The question is which of 12 crystals that contain iron has a formation energy of −1.528 eV/atom, within 0.100 eV/atom. The formation energy is calculated for one candidate at a time with r2SCAN in VASP. Values of mean atomic mass, already available for each candidate, are as follows.

```
candidate    structure  mean atomic mass (u)
LaFe2BiO6          R-3                    56
LaTiFePbO6       F-43m                    55
AlFe2Co4Ge      P4/nmm                    56
FeSbO3             R3m                    45
Fe3As            Pm-3n                    61
FePO4             Cmcm                    25
La2TiFeO6         Amm2                    48
Ta7Fe6            R-3m                   123
Fe2Co2Ni           R3m                    58
NaFeAs2O6           R3                    32
MnFe3       Cu3Au type                    56
Fe4NiCu2Pt        Amm2                    76
```

The choice of the next candidate is guided by earlier results for crystals that contain iron, in which a higher mean atomic mass is mostly accompanied by a higher formation energy.

Beginning with Fe3As, the calculation yields a formation energy of −0.043 eV/atom. The result lies above the target. Moving to a lower mean atomic mass, the next candidate is NaFeAs2O6 (32 u), which gives −1.482 eV/atom. This lies within the tolerance, and the crystal is accordingly the one being looked for.